I looked for a density of states near the Fermi level of 0.43 states/eV per atom, within 0.01 states/eV per atom, among 13 crystals of space group P-3m1. Each candidate was calculated in turn, using AM05 in VASP. Here is the mean nearest-neighbour distance of each candidate from earlier calculations.

```
candidate  mean nearest-neighbour distance (Å)
Hf2NbN3                                  2.211
SrCd2Sb2                                 2.969
Hf2TaC3                                  2.257
MgCu2SnS4                                2.222
HfTa2N3                                  2.198
TaNb2C3                                  2.219
Zr2HfC3                                  2.317
TaNbN2                                   2.212
HfTi2C3                                  2.188
CuAu2                                    2.646
HfMo2N3                                  2.156
Al3Pd2                                   2.533
NbMoN2                                   2.174
```

For crystals of space group P-3m1, earlier results show a clear trend. A larger mean nearest-neighbour distance usually means a lower density of states near the Fermi level. So I picked candidates with that in mind. The first run was for Hf2TaC3. It gave a density of states near the Fermi level of 0.23 states/eV per atom. That falls short. A crystal with a smaller mean nearest-neighbour distance should help, so I ran HfMo2N3, whose mean nearest-neighbour distance is 2.156 Å. It gave 0.49 states/eV per atom. A straight line through the last two results puts the target at a mean nearest-neighbour distance of about 2.179 Å. Of those left, NbMoN2 comes nearest, at 2.174 Å. It gave 0.38 states/eV per atom. I stopped the search after three runs. We were aiming at 0.43 states/eV per atom, and the crystal did not turn up. From the results and the search rule, its mean nearest-neighbour distance should be between 2.156 Å and 2.174 Å. There is no untried candidate in that range. The nearest result was for NbMoN2, at 0.38 states/eV per atom.